The aim is to find the pressure at which ReW2MoSe8 (P3m1) has a lattice parameter a of 3.1883 Å to within 0.0040 Å. Each run is a PBE+D3(BJ) calculation in GPAW. No settings other than 0, 2, 4, 6 and 8 GPa can be run.

A first calculation at 0 GPa returns 3.2731 Å. Because pressure usually shortens the lattice parameters, a value that is too high points to 2 GPa as the next setting. That run gives 3.2467 Å.

A straight line through the last two results puts the target near 6.4 GPa. We run the nearest available setting, 6 GPa, and get 3.2046 Å. By a linear estimate, the target lies at about 7.5 GPa. The next run uses 8 GPa, the nearest available, and gives 3.1865 Å. That matches the target of 3.1883 Å within the tolerance, and the search stops here.